**Finding, among crystals that contain barium, a crystal that meets a required elastic constant C11**

Which of 14 crystals that contain barium has an elastic constant C11 of 295.59 GPa, within 9.00 GPa? Calculations with MACE-MPA-0 in MACE 0.3.16 answer this, one candidate at a time. Earlier calculations provide the formation energy for every candidate, as collected below.

| candidate | structure | formation energy (eV/atom) |
|---|---|---|
| BaSrTiPbO6 | F-43m | −2.515 |
| BaAgBi | P6_3/mmc | −0.666 |
| BaRuO3 | cubic perovskite | −1.860 |
| Ba4Zr5PbO15 | P4/mmm | −3.212 |
| Ba3Zr2TaO9 | P4/mmm | −3.260 |
| Ba3GaO | Pm-3m | −1.168 |
| Ba3Ta2PbO9 | P-3m1 | −2.849 |
| Ba3Nb2PbO9 | P-3m1 | −2.709 |
| Ba3Zr2Te7 | I4/mmm | −1.260 |
| Ba4CaO5 | I4/m | −2.633 |
| BaSrHfGeO6 | F-43m | −2.941 |
| BaSnSeO2 | P4/mmm | −1.547 |
| BaIn2SbP | P6_3mc | −0.500 |
| Ba6SiTeN2 | P-6m2 | −0.639 |

Earlier results for crystals that contain barium show that those with a higher formation energy mostly have a lower elastic constant C11. This guides the choice among the candidates. A first calculation, for BaAgBi, gives 68.80 GPa. Since the result falls short of the target, we turn to a lower formation energy and take Ba3Zr2TaO9, with −3.260 eV/atom, which gives 289.93 GPa. This meets the target 295.59 GPa within the tolerance, and the search among the crystals concludes after two runs.